Among 10 crystals of space group I4/mmm that contain chlorine, the search is for one with an effective electron mass of 0.350 mₑ within 0.006 mₑ, using r2SCAN calculations in the unnamed plane-wave code, one candidate at a time.

Each candidate's band gap, known from earlier calculations, appears in the following table.

```
candidate    band gap (eV)
Li5BrCl4               6.6
HgPb2Cl6               1.1
Cu5BrCl4               0.8
Na4MgTe2Cl2            1.3
K2Na3Cl5               5.6
Na5BrCl4               5.6
Ag5BrCl4               1.2
CsK3I2Cl2              4.9
Cs3KI2Cl2              4.7
K4IBr2Cl               4.6
```

Earlier results for crystals of space group I4/mmm that contain chlorine show that those with a larger band gap mostly have a larger effective electron mass, and this guides the choice.

1. The search opens with K2Na3Cl5, which gives 0.431 mₑ.
2. Too high. Next comes Ag5BrCl4, whose band gap is smaller, at 1.2 eV, and its result is 0.270 mₑ.
3. Too low. Next comes K4IBr2Cl, whose band gap is larger, at 4.6 eV, and its result is 0.353 mₑ.

Thus the crystal being looked for is found after three runs.